Point defects in crystals that contain nitrogen: search by maximum gap near the Fermi level

This section searches 12 point defects in crystals that contain nitrogen for a maximum gap near the Fermi level of 4.560 eV within 0.200 eV, calculating one candidate after another with LDA in VASP 6.6.1.

The distance to the site's neighbours of each candidate is known from earlier calculations and is listed below.

```
candidate   crystal structure                      defect  mean distance to neighbours (Å)
Sc2AlN3                  Cmcm  Ga-doped, cell of 24 atoms                             2.18
Si3N4                    P31c   B-doped, cell of 28 atoms                             1.59
Al5GaN6                  P31m                      20% Zn                             1.98
Si2GeSn3N8                 Pm   B-doped, cell of 28 atoms                             1.78
BN                   wurtzite   C-doped, cell of 36 atoms                             1.57
ScGaN2                   R-3m   O-doped, cell of 28 atoms                             2.22
Al2InN3                Cmc2_1  Si-doped, cell of 24 atoms                             1.79
Ge3N4                   Fd-3m   V-doped, cell of 28 atoms                             1.87
Ga5InN6                  P3m1                     5.56% C                             1.95
GaInN2                   P3m1  Pb-doped, cell of 36 atoms                             2.18
AlN                  wurtzite  As-doped, cell of 36 atoms                             2.24
YScGaN3                  P3m1  Zn-doped, cell of 24 atoms                             2.23
```

Among point defects in crystals that contain nitrogen, a larger distance to the site's neighbours has in earlier results mostly gone with a smaller maximum gap near the Fermi level. The choice of candidates follows this rule.

Starting with Ga5InN6 with 5.56% C, the calculated maximum gap near the Fermi level is 1.129 eV. Too low. Next: B-doped Si3N4, with a smaller distance to the site's neighbours (1.59 Å). Result: 4.543 eV. The tolerance is met, and this crystal is the one looked for. The search took two runs.